# A target density of states near the Fermi level among sheets that contain tantalum

We search 12 sheets that contain tantalum for a density of states near the Fermi level of 0.116 states/eV per atom, within 0.010 states/eV per atom, running r2SCAN+D3(BJ) in VASP for one candidate at a time. We start from the mean nearest-neighbour distance of each candidate, known from earlier calculations:

<table>
<tr><th>candidate</th><th>form</th><th>mean nearest-neighbour distance (Å)</th></tr>
<tr><td>TaSnSeS3</td><td>single layer</td><td>2.488</td></tr>
<tr><td>TaTeS</td><td>2 layers</td><td>2.578</td></tr>
<tr><td>TiTaSnS6</td><td>2 layers</td><td>2.430</td></tr>
<tr><td>HfTaTe4</td><td>4 layers</td><td>2.818</td></tr>
<tr><td>HfTaTe2S2</td><td>2 layers</td><td>2.592</td></tr>
<tr><td>TaSnSe2S2</td><td>2 layers</td><td>2.523</td></tr>
<tr><td>HfTaSe2S2</td><td>single layer</td><td>2.526</td></tr>
<tr><td>TaS2</td><td>parallel, S over a deeper S</td><td>2.466</td></tr>
<tr><td>TaNbPdS6</td><td>2 layers</td><td>2.399</td></tr>
<tr><td>TaWMo2S8</td><td>2 layers</td><td>2.406</td></tr>
<tr><td>TaMoSe2S2</td><td>3 layers</td><td>2.466</td></tr>
<tr><td>ZrHfTaS6</td><td>single layer</td><td>2.497</td></tr>
</table>

Earlier results for sheets that contain tantalum show that those with a larger mean nearest-neighbour distance mostly have a higher density of states near the Fermi level. We use this to guide the choice.

Candidate one: ZrHfTaS6. Result: 0.325 states/eV per atom. The last value is too high. A smaller mean nearest-neighbour distance points to TaNbPdS6, at 2.399 Å, which gives 0.121 states/eV per atom. The value is within the tolerance, so the search ends with this crystal after two runs.